### Finding the thickness of a film with (11-20) faces that gives ZnGeN2 (R3m) a chosen minimum direct gap

Our task is to find the thickness of a film with (11-20) faces for which the minimum direct gap of ZnGeN2 (R3m) comes to 1.576 eV, allowing a deviation of 0.010 eV. The calculations are done with r2SCANh in the unnamed plane-wave code. Keep in mind that a different method, PBE, was used to relax the crystal structures before these calculations were done. Runs were not possible at arbitrary settings. We could use 4.8, 6.4, 8.1 and 9.7 Å and no others.

Our first calculation is at 9.7 Å. The result is 1.095 eV.

With the starting setting at one extreme and its result too low, the remaining options all lay in one direction. Following that direction, 6.4 Å was run next and gave 1.582 eV.

That is close enough to the target of 1.576 eV, and no further runs were needed. In total the search took two runs.